The question is which pressure brings the lattice parameter a of AlB7P8 (P-6m2) to 6.5826 Å, with a tolerance of 0.0050 Å. It is answered with PBE+D3(BJ) calculations in GPAW. Only the following settings can be computed: 0, 2, 4 and 6 GPa.

The first run, at 6 GPa, gives 6.5297 Å. The next run uses 2 GPa and gives 6.5717 Å. It was chosen because the value so far is too low and pressure usually shortens the lattice parameters.

Since the last step fell short of the target, the next setting is 0 GPa. The result is 6.5971 Å. The results for 0 GPa and 2 GPa enclose 6.5826 Å, yet both fall outside the tolerance, and these two settings are neighbours. The best available result is therefore 6.5717 Å, from 2 GPa. On a straight line between the two, the target is reached at about 1.1 GPa.